## Screening crystals that contain sulfur by volume per atom

I looked for a crystal among 11 crystals that contain sulfur with a volume per atom of 23.530 Å³ within 0.300 Å³, calculating one candidate at a time with PET-OMat-S in UPET 0.3.1.

For every candidate, the mean atomic mass is known in advance:

\begin{tabular}{lr}
\hline
candidate & mean atomic mass (u) \\
\hline
Ag2GePbS4 (C2/m) & 78.0 \\
Cu2AuAsS4 (P-42m) & 65.9 \\
Mg6TeSeS4 (P3m1) & 40.1 \\
Hg6PbS7 (R3m) & 116.8 \\
BaZrS3 (Pnma) & 64.9 \\
MgZn2S3 (Imm2) & 41.9 \\
CdHgS2 (Cm) & 94.3 \\
Na3TaS4 (I-43m) & 47.3 \\
Hg5Te4S (I4/mmm) & 154.5 \\
VCu3S4 (P-43m) & 46.2 \\
Hg4SeS3 (Pm) & 122.2 \\
\hline
\end{tabular}

The choice of candidates rests on earlier results for crystals that contain sulfur: those with a higher mean atomic mass mostly have a larger volume per atom.

Hg5Te4S comes first. The calculation gives 28.035 Å³. Above the target. CdHgS2 has a lower mean atomic mass, 94.3 u, and gives 26.587 Å³. The result is above the target, so I took BaZrS3, with a lower mean atomic mass of 64.9 u. It gives 25.407 Å³. That is too high, so the next candidate has a lower mean atomic mass: MgZn2S3, at 41.9 u. It gives 21.153 Å³. The last two results give a linear estimate of about 54.8 u for the mean atomic mass. Among the remaining candidates, Na3TaS4 is nearest at 47.3 u. It gives 23.491 Å³. So this crystal is the one that was wanted, and no further candidates need to be checked.